The question is which of 10 crystals that contain arsenic has a maximum zone-centre phonon frequency without LO shift of 3215 cm⁻¹ within 70 cm⁻¹. To answer it, we calculate the maximum zone-centre phonon frequency without LO shift with r2SCAN+D3(BJ) in the unnamed code, taking the candidates one by one.

The following table summarises the volume per atom for all candidates, as obtained in earlier calculations.

```json
[
  {"candidate": "Ga3AlAs4 (P-4m2)", "volume per atom (Å³)": 22.5},
  {"candidate": "AlInBiAs (R3m)", "volume per atom (Å³)": 29.8},
  {"candidate": "MgAs2O6 (C2/m)", "volume per atom (Å³)": 12.0},
  {"candidate": "CaBiAsO6 (P312)", "volume per atom (Å³)": 12.9},
  {"candidate": "As3PS6 (Pm)", "volume per atom (Å³)": 21.9},
  {"candidate": "SnAs2H22C16Br6F2 (P-1)", "volume per atom (Å³)": 13.6},
  {"candidate": "As2TeH4C (P2_1/c)", "volume per atom (Å³)": 19.4},
  {"candidate": "Al2AsP (R3m)", "volume per atom (Å³)": 21.4},
  {"candidate": "As2Se3 (C2/m)", "volume per atom (Å³)": 24.0},
  {"candidate": "As2S3 (C2/m)", "volume per atom (Å³)": 21.7}
]
```

Among crystals that contain arsenic, a larger volume per atom has mostly gone together with a lower maximum zone-centre phonon frequency without LO shift in earlier results. We use this trend to decide which candidate to try next.

Our first choice is AlInBiAs, for which we obtain 350 cm⁻¹. Since the value is too low, the search turns to a smaller volume per atom, choosing SnAs2H22C16Br6F2 (13.6 Å³). It gives 3207 cm⁻¹. The result lies close enough to the target of 3215 cm⁻¹, and this crystal is therefore the one sought.